We ask at which biaxial strain in the (0001) plane the volume per atom of Sn2S3O12 (R-3) reaches 14.14 Å³, within 0.02 Å³, and answer this with rev-vdW-DF2 calculations in VASP 6.6.1. Calculations are available only at the following settings: -3, -2, -1 and 0 %.

We begin at 0 %, where the calculation yields 14.04 Å³. A value that is too low at the very end of the range leaves only one direction open. The search accordingly moves to −2 %, where the result is 14.40 Å³. A straight line through the last two runs reaches the target at about −0.6 %. The nearest available setting is −1 %, which gives 14.15 Å³. With 14.15 Å³ at −1 %, the target is met, and the search is complete after three runs.